### Looking through crystals that contain mercury for a crystal with a given band gap

Using PySCF with PBEsol0, we go through 9 crystals that contain mercury, one at a time, to find a band gap of 1.50 eV within 0.06 eV. We took structures that had already been relaxed with PBE. Here are the candidates together with their known mean atomic mass.

```
candidate      structure  mean atomic mass (u)
Cd2HgTe3            P3m1                134.70
Hg2SeS             P-4m2                128.05
Cd2Hg2SeS3          Pmm2                100.14
Hg2TeSe             P3m1                151.94
HgTe         zinc blende                164.09
ZnCdHg2SeS3         Pmm2                 94.27
Cd2HgS3             P3m1                 86.93
Zn2Hg2SeS3          Pmm2                 88.39
Cd2HgSe3            P3m1                110.39
```

In earlier results for crystals that contain mercury, mean atomic mass and band gap mostly move in opposite directions: a higher mean atomic mass tends to mean a smaller band gap.

First up is HgTe. Its band gap is 0.50 eV.

We need to go up, so we try a lower mean atomic mass: Cd2HgSe3 at 110.39 u, which gives 1.00 eV.

The value falls short, so we look for a lower mean atomic mass. Zn2Hg2SeS3 has 88.39 u and gives 1.53 eV.

This is close enough, so the search ends with this crystal after three runs.